The aim is to find the pressure at which the density of AlB3As2N6 (P3m1) reaches 3.810 g/cm³, within 0.040 g/cm³. Calculations with PBE+D3(BJ) in VASP 6.6.1 are used to answer this. Because the runs were restricted to 0, 2, 4, 6 and 8 GPa, intermediate settings are not considered here.

The search begins at 6 GPa, where the result is 4.153 g/cm³. Given that pressure raises the density, and that the present value is too high, the setting 4 GPa follows. Its result is 4.046 g/cm³. According to a linear estimate from the last two runs, the target lies at about -0.4 GPa. A run at the nearest available setting, 0 GPa, gives 3.735 g/cm³. The target lies between the results at 0 GPa and 4 GPa, so the next run is made at 2 GPa, between the two. It gives 3.915 g/cm³. The target 3.810 g/cm³ falls between the results for 0 GPa and 2 GPa, which are adjacent settings. Both miss the tolerance. Closest: 0 GPa, at 3.735 g/cm³. A straight line between the two results crosses the target near 0.8 GPa.